# Setting the in-plane stress of AlN (wurtzite) by adjusting the biaxial strain in the (0001) plane

At what biaxial strain in the (0001) plane does AlN (wurtzite) get an in-plane stress of 4.5 GPa, within 0.9 GPa? Calculations with LDA in CP2K answer that. The available runs are at -2, -1, +1 and +2 %, and computing at any other setting was not possible.

First try: −2 %, which gives −10.2 GPa. The value so far is too low. Since more stretching needs more tensile stress, the next setting to try is +1 %, which gave 4.5 GPa. With that, the target is met within tolerance and no further runs are needed.